Using VASP 6.6.1 with PBE, we look for the biaxial strain in the (0001) plane at which the volume per atom of Mg7Te6Se (R-3m) comes to 25.348 Å³, to within 0.060 Å³. Runs are possible only at -1.2, 0, +1.2 and +2.4 %.

The search begins at +1.2 %, with a result of 26.213 Å³.

So far the result is too high. Because stretching a crystal usually gives it more volume, the search turns to -1.2 %. The run there gives 25.355 Å³.

The target of 25.348 Å³ is met within the tolerance, and the search is complete after two runs.